**Finding the number of layers at which As2Te3 (C2/m) reaches a given electron affinity**

The question is at which number of layers the electron affinity of As2Te3 (C2/m) reaches 4.35 eV, within 0.01 eV. I answered it with LDA calculations in VASP. These values rest on structures relaxed with PBE+D3(BJ). Settings other than 1, 2, 3 and 4 layers cannot be run.

At 4 layers, the first run gives 4.55 eV. With the first run at the limit of the range giving a value that was too high, every remaining setting lies on one side of it. Next in line was 2 layers, which gave 4.45 eV.

Since the last step helped but not enough, the next setting is 1 layer, which gives 4.35 eV. This lies within the tolerance of the target, which ends the search.